Selection of a crystal by formation energy from crystals that contain scandium

To identify which of 13 crystals that contain scandium reaches a formation energy of -0.73 eV/atom, within 0.08 eV/atom, the candidates are calculated in turn with PBE in VASP 6.6.1. For each candidate, the mean nearest-neighbour distance from earlier calculations is shown in the table.

```
candidate            mean nearest-neighbour distance (Å)
ScGa3O6 (R3)                                        1.97
Ca2ScTaO6 (Pmm2)                                    2.03
Sc4GeSnTe8 (C222)                                   2.91
ScAlInN3 (Imm2)                                     2.14
ScAlN2 (Pmmn)                                       2.09
Sc2GaN3 (C2/c)                                      2.20
LaSc2N3 (P-3m1)                                     2.36
Sc2MnS4Cl2 (I4/mmm)                                 2.39
Sc2ZrPbO6 (P4/mmm)                                  2.15
ScAg3Bi2Se6 (P-3m1)                                 2.87
Sc2AgSn (F-43m)                                     3.05
LaSc2AlN4 (I-4m2)                                   2.18
ScInTe3 (Cc)                                        2.83
```

Earlier results for crystals that contain scandium show that a larger mean nearest-neighbour distance mostly goes with a higher formation energy. This is used to guide the choice.

Sc2MnS4Cl2 is calculated first and yields -1.27 eV/atom. Too low a value is obtained, so the search moves to a larger mean nearest-neighbour distance. For ScInTe3, with 2.83 Å, the result is -0.69 eV/atom. With this result, the search is concluded. This crystal meets the target.